Calculations with PBE in CP2K were used to find the biaxial strain in the (001) plane at which Hf3TiO8 (Immm) has a minimum direct gap of 2.449 eV, within 0.008 eV. The crystal structures had been relaxed with PBEsol before these calculations were made. Only 0, +0.75, +1.5 and +2.25 % are available as settings for these runs.

The search was started at +2.25 %, where 2.398 eV was obtained.

Since the first run already used an extreme setting and its value came out too low, the search could only continue in one direction. The next run was made at +1.5 %, which gave 2.453 eV. This agrees with the target of 2.449 eV within the tolerance. In total, two runs were made.